### Target change in volume per atom among indium-doped crystals that contain oxygen

Among 14 indium-doped crystals that contain oxygen, one with a change in volume per atom of 0.991 %, within 0.200 %, was sought. Each candidate was calculated in turn with MACE-MPA-0 in MACE 0.3.16. Earlier calculations had already given the distance to the site's neighbours of every candidate. These values are listed below.

| candidate | crystal structure | defect | mean distance to neighbours (Å) |
|---|---|---|---|
| Si2GeSnO8 | Pm | In-doped, cell of 48 atoms | 2.107 |
| SnO2 | P4_2/mnm | In-doped, cell of 24 atoms | 2.159 |
| ZnSiO3 | R3m | In-doped, cell of 35 atoms | 2.187 |
| SrLu2O4 | Cmcm | In-doped, cell of 28 atoms | 2.554 |
| MgScGaO4 | R3m | In-doped, cell of 28 atoms | 2.092 |
| MgTi2O5 | Cmcm | In-doped, cell of 48 atoms | 2.168 |
| AlGaCu2O4 | P-3m1 | In-doped, cell of 32 atoms | 2.135 |
| PbO2 | Pbcn | In-doped, cell of 24 atoms | 2.193 |
| Ba2TiSnO6 | Fm-3m | In-doped, cell of 40 atoms | 2.179 |
| Mg3ZnO4 | P3m1 | In-doped, cell of 32 atoms | 2.106 |
| TiSnPb2O6 | P4mm | In-doped, cell of 40 atoms | 2.237 |
| BeTeO4 | I-4 | In-doped, cell of 30 atoms | 2.073 |
| TiIrO4 | P-42_1m | In-doped, cell of 24 atoms | 2.144 |
| PbTiO3 | I4/m | In-doped, cell of 40 atoms | 2.212 |

Among indium-doped crystals that contain oxygen, earlier results had shown that the change in volume per atom was mostly smaller where the distance to the site's neighbours was larger. The candidates were picked with this in mind.

1. First, In-doped MgScGaO4 was calculated: 3.066 %.
2. The result was too high. Next came In-doped MgTi2O5, with a larger distance to the site's neighbours of 2.168 Å, which gave 1.764 %.
3. A straight line through the last two results put the target at a distance to the site's neighbours of about 2.213 Å. Of the candidates left, In-doped PbTiO3 came nearest, at 2.212 Å, and gave -1.035 %.
4. By a straight line through the last two points, the target lay at a distance to the site's neighbours of about 2.180 Å. Among the remaining candidates In-doped Ba2TiSnO6 was nearest (2.179 Å) and gave 1.063 %.

This one fell within the tolerance and was taken as the result of the search for 0.991 %.